# Picking one of the crystals that contain selenium by its effective electron mass

In this example we search among 9 crystals that contain selenium. The goal is an effective electron mass of 0.06 mₑ, within 0.01 mₑ. We run PBEsol calculations in VASP, one candidate after another.

For each candidate, the minimum direct gap has been calculated before. These values are collected below.

| candidate | structure | minimum direct gap (eV) |
|---|---|---|
| Na3CaLuSe4 | P-43m | 2.54 |
| Na6AsPSe4S4 | P1 | 0.98 |
| Zn4CdSe5 | R3m | 0.79 |
| Mg2Cd4Se3S3 | P3m1 | 1.08 |
| Mg4PbSe2S3 | I4mm | 1.13 |
| K3BaSe2I | P4/mmm | 1.02 |
| Cd3SeS2 | P31m | 0.83 |
| Cd5HgSe3S3 | Cm | 0.42 |
| MgZn3CdSe5 | R3m | 0.91 |

We can use earlier results for crystals that contain selenium. In these, a larger minimum direct gap usually comes with a larger effective electron mass. So the minimum direct gap helps us choose.

1. Our first choice is Mg2Cd4Se3S3. For it we obtain 0.13 mₑ.
2. This result is too high. So we pick a crystal with a smaller minimum direct gap. We choose Cd3SeS2, whose minimum direct gap is 0.83 eV. It gives 0.09 mₑ.
3. A linear estimate from the last two results places the target near a minimum direct gap of 0.64 eV. The closest remaining candidate is Zn4CdSe5, at 0.79 eV, giving 0.08 mₑ.
4. The target is lower than this. We move to a crystal with a smaller minimum direct gap. That is Cd5HgSe3S3, at 0.42 eV. The result is 0.06 mₑ.

Here we have found the crystal we were looking for. No more candidates need checking.